### Which strain along [1-100] under uniaxial stress brings Mg3Zn2O5 (R-3m) to the wanted mean nearest-neighbour distance?

At which strain along [1-100] under uniaxial stress does the mean nearest-neighbour distance of Mg3Zn2O5 (R-3m) come to 2.1077 Å, within 0.0020 Å? We run SevenNet-l3i5 calculations in SevenNet to find out. We restrict the search to -3, -2, -1 and 0 %, since the setup allows runs at these settings only.

The first run, at 0 %, gives 2.1358 Å.

The last run leaves the value too high. It is known that stretching a crystal usually moves its atoms apart. Accordingly, the next run takes -1 %, giving 2.1220 Å.

A linear estimate from the last two runs puts the target near -2.0 %. We run the nearest available setting, -2 %, and get 2.1085 Å.

This falls within the tolerance, which completes the search in three runs.